Target: a band gap of 4.125 eV, within 0.100 eV, among 10 crystals that contain sodium. Candidates are run one by one with LDA (VWN) in FLEUR. Structures were relaxed beforehand with PBE.

Already available for all candidates is the mean atomic mass:

| candidate | mean atomic mass (u) |
|---|---|
| NaLaTi2O6 (P4/mmm) | 35.36 |
| NaTiAgWO6 (R3) | 45.86 |
| NaBiS2 (P4/mmm) | 74.02 |
| Na4LiBr5 (I4/mmm) | 49.84 |
| RbNa3H4 (Pm-3m) | 19.81 |
| NaLiBrCl (R3m) | 36.32 |
| NaAu2 (cubic Laves) | 138.98 |
| NaBiS2 (I4_1/amd) | 74.02 |
| Rb3NaH4 (Pm-3m) | 35.43 |
| NaGa4 (I4/mmm) | 60.38 |

Earlier results for crystals that contain sodium show that those with a higher mean atomic mass mostly have a smaller band gap. This guides the choice here.

1. The first candidate is NaAu2. Its band gap comes out at 0.000 eV.
2. Below the target. A lower mean atomic mass is tried with Na4LiBr5 (49.84 u), which gives 3.719 eV.
3. A linear estimate gives a mean atomic mass of about 40.11 u. The closest remaining candidate is NaLiBrCl, at 36.32 u, with 4.135 eV.

This is the crystal that was sought, and the search ends.